Setting the volume per atom of SiGe6Sn (P3m1) through the choice of strain along [0001] under uniaxial stress

The aim is the strain along [0001] under uniaxial stress that brings the volume per atom of SiGe6Sn (P3m1) to 25.29 Å³, within 0.03 Å³. Calculations with GFN1-xTB in tblite answer this. Computations were restricted to -1.5, 0, +1.5 and +3 %.

The first run, at 0 %, gives 24.95 Å³. As stretching a crystal usually gives it more volume and the result so far is too low, the search moves to +3 %, giving 25.30 Å³. This meets the target within tolerance, which ends the search.